This search looks for the share of Zn replaced by Hg at which the mean nearest-neighbour distance of ZnSe (wurtzite) equals 2.44 Å, to within 0.01 Å. All runs are done with PBEsol in the unnamed code. Only 0, 25, 50, 75 and 100 % are possible as settings for the runs.

A first run at 25 % gives 2.47 Å. This is above the target, and one run cannot tell which way to move. A second run at 75 % gives 2.55 Å. A linear estimate from the last two runs points to about 6 %. The closest setting on offer is 0 %. It gives 2.44 Å. This is within the tolerance. The search is complete.